The aim is to find the pressure giving CoMo2 (fluorite) a lattice parameter a of 5.6851 Å, accurate to 0.0030 Å. Each run is a SevenNet-0 calculation in SevenNet. We can run calculations at 0, 1.5, 3, 4.5 and 6 GPa and at no other settings.

At 0 GPa, the first value obtained is 5.7312 Å.
As pressure usually shortens the lattice parameters, and the result so far is too high, 1.5 GPa is tried next. It yields 5.7152 Å.
The linear estimate based on the last two results is about 4.3 GPa, so the next run is at 4.5 GPa, the nearest available setting. It gives 5.6854 Å.
That is within the tolerance, and the search is complete.